The question is at which biaxial strain in the (0001) plane the mean nearest-neighbour distance of AlBiO3 (R3m) reaches 1.9550 Å, within 0.0006 Å. Calculations with PBEsol in Quantum ESPRESSO 7.5 provide the answer. Only the settings 0, +0.5, +1 and +1.5 % can be examined, as the runs are restricted to these values.

At 0 %, the initial run yields 1.9476 Å. It is known that stretching a crystal usually moves its atoms apart. As the result so far was too low, the search continued with +1 %, yielding 1.9532 Å. The straight line connecting the two latest results crosses the target at about +1.32 %, and the nearest available choice, +1.5 %, gives 1.9561 Å. No available setting meets the target of 1.9550 Å within the tolerance. It falls between the results of the adjacent settings +1 % and +1.5 %, of which +1.5 % comes closest with 1.9561 Å. Linear interpolation between them places the target at roughly +1.31 %.